Target: mean nearest-neighbour distance of Al4C3 (R-3m) equal to 1.969 Å (tolerance 0.002 Å). Varied: biaxial strain in the (0001) plane. Method: CHGNet 0.3.0, the chgnet package. No runs are provided outside the set -3, -1.5, 0, +1.5 and +3 %.

A first calculation at +3 % gives 1.987 Å. 0 % is chosen next. The value so far is too high, and stretching a crystal usually moves its atoms apart. The run with 0 % gives 1.968 Å. This value meets the target within the tolerance, and the search is finished after two runs. Interpolating between the calculated points gives about +0.16 % for exactly 1.969 Å.